**Searching crystals that contain sulfur for a target effective electron mass**

This search looks among 10 crystals that contain sulfur for one whose effective electron mass equals 0.40 mₑ, within 0.02 mₑ. Candidates are calculated one after the other with rSCAN in GPAW 26.7.0. Previous calculations have determined the minimum direct gap of each candidate. These values are collected in the table below.

```
candidate	structure	minimum direct gap (eV)
ZnS	zinc blende	2.72
KInS2	R-3m	2.67
Al2CS	P3m1	2.75
KYS2	R-3m	3.43
KLuS2	R-3m	3.57
ZnHgS2	P3m1	0.87
SrAl2B2S7	R32	2.84
Ga2CS	P3m1	1.62
MgS2	Pa-3	2.88
Ag2GeS3	Cmc2_1	1.08
```

Previous results for crystals that contain sulfur point to a common trend, in which candidates with a larger minimum direct gap mostly have a larger effective electron mass. This trend is used to pick the next candidate.

For the first candidate, Ag2GeS3, the calculation gives 0.17 mₑ. Since the value is too low, a candidate with a larger minimum direct gap is chosen next. This is Ga2CS, whose minimum direct gap is 1.62 eV, and its result is 0.39 mₑ. The search is complete after two runs, because this crystal matches the target within the tolerance.